For 14 crystals of space group I-42d, the question is which one reaches a band gap of 5.09 eV within 0.10 eV. One candidate after another is calculated with AM05, using VASP. For each candidate, the mean nearest-neighbour distance is known from earlier calculations and is given here.

| candidate | mean nearest-neighbour distance (Å) |
|---|---|
| SiPbAs2 | 2.52 |
| Ga2GeSe | 2.46 |
| CdSiAs2 | 2.44 |
| LiAlS2 | 2.31 |
| MgSiAs2 | 2.43 |
| AlCuS2 | 2.27 |
| AlAgS2 | 2.33 |
| CaSiAs2 | 2.49 |
| ZnGeP2 | 2.34 |
| LiAlO2 | 1.83 |
| CdGeAs2 | 2.50 |
| AlAgTe2 | 2.67 |
| AlAgSe2 | 2.46 |
| SnSe2 | 2.55 |

Previous results show a trend within crystals of space group I-42d: a larger mean nearest-neighbour distance mostly goes with a smaller band gap. The search uses this to choose.

1. The search starts with AlAgTe2, whose band gap is found to be 1.13 eV.
2. Because the last result is too low, AlCuS2 is chosen next for its smaller mean nearest-neighbour distance, 2.27 Å. It yields 1.82 eV.
3. A smaller mean nearest-neighbour distance is needed after this low result, and LiAlO2, at 1.83 Å, is calculated next, giving 5.10 eV.

This crystal is therefore the one sought, and the search ends.